At what biaxial strain in the (001) plane does the in-plane stress of Mo5Ge3 (I4/mcm) reach −7.55 GPa, to within 0.70 GPa? This is answered with a series of r2SCAN calculations in the unnamed plane-wave code. The permitted settings are fixed at -1.6, -0.8, +0.8 and +1.6 %, and no other values can be requested.

The first run, at −0.8 %, gives −3.77 GPa. At this point the result is too high. It is known that more stretching needs more tensile stress, so the search moves to −1.6 %, obtaining −7.84 GPa. This meets the target of −7.55 GPa within the tolerance, which concludes the search.